Calculations with r2SCAN, performed in VASP, are used to determine the biaxial strain in the (001) plane at which ZrHfO4 (I-4m2) attains a band gap of 4.839 eV, to within 0.030 eV. The structures used here are those obtained from a previous relaxation with PBEsol. The set of settings at which calculations were possible is limited to -1.5, 0, +1.5 and +3 %.

At 0 %, the initial run yields 4.664 eV. Being too low, the first value calls for a second run, since the appropriate direction cannot be inferred from one result. At +1.5 %, the value is 4.461 eV.

Drawing a straight line through the two most recent results suggests about −1.3 %. The run is therefore made at −1.5 %, the nearest available setting, and yields 4.849 eV. Since this agrees with the target of 4.839 eV to within the tolerance, the search concludes after three runs.